The question here is which of 10 crystals of space group I4/mmm has a maximum zone-centre phonon frequency without LO shift of 147.9 cm⁻¹, within 9.0 cm⁻¹. The maximum zone-centre phonon frequency without LO shift is calculated with PBEsol in the unnamed plane-wave code, one candidate at a time.

The following table lists the known mean atomic mass of each candidate.

```
candidate   mean atomic mass (u)
TaAu2                        192
WMo8                         106
LaFe2As2                      80
ZrCr2N3                       40
Al4Co2AgRu                    54
Ta8Co                        167
InCo4Sn2Sb                    89
NbPt2                        161
YNi2P2                        54
Cd4Bi2O                      126
```

We rely on a trend seen in earlier results for crystals of space group I4/mmm. Those with a higher mean atomic mass mostly have a lower maximum zone-centre phonon frequency without LO shift.

For the first candidate, WMo8, the maximum zone-centre phonon frequency without LO shift comes out as 259.8 cm⁻¹. The value is too high, which points to a higher mean atomic mass. The next choice, NbPt2 at 161 u, yields 176.8 cm⁻¹. A straight line through the last two results puts the target at a mean atomic mass of about 180 u. Of the remaining candidates, TaAu2 comes nearest (192 u), and it gives 150.6 cm⁻¹. This crystal is the one the search was for. It took three runs to find it.